### Screening of crystals of four elements for a target band gap

It is to be found which of 10 crystals of four elements reaches a band gap of 2.455 eV to within 0.200 eV. For this, SCAN calculations in GPAW are run on one candidate at a time. Prior to these calculations, all structures were relaxed with PBEsol. The following table gives the mean atomic mass, already known, for each candidate.

```
candidate           mean atomic mass (u)
WMoSi3Ge (Amm2)                     72.8
ScGaCu2O4 (P-3m1)                   38.2
Mg2ZnCdS4 (Pm)                      44.3
ZnCdHgSe3 (P3m1)                   102.5
K3BaSe2Cl (P4/mmm)                  64.0
PdPtSiGe (Pmn2_1)                  100.6
GeBi2Te2S2 (I-4m2)                 115.7
Al2GaBN4 (P3m1)                     23.8
Ga3SbAsP (P3m1)                     72.8
Ba6SiGeO10 (I-42m)                  60.3
```

Among crystals of four elements, a higher mean atomic mass has mostly been found together with a smaller band gap in earlier results. The choice of the next candidate is guided by this.

A first calculation was made for GeBi2Te2S2, giving 0.000 eV. Since the result was too low, Ga3SbAsP was chosen next for its lower mean atomic mass of 72.8 u. A value of 0.000 eV was obtained. The value is too low. The search moves to a lower mean atomic mass. For Al2GaBN4, with 23.8 u, the result is 3.986 eV. The linear estimate based on the last two results is a mean atomic mass of about 42.6 u. Since Mg2ZnCdS4, with 44.3 u, comes nearest among the remaining candidates, it was chosen, and 2.590 eV was found. Since this crystal meets the target, it is taken as the result of the search, which required four runs.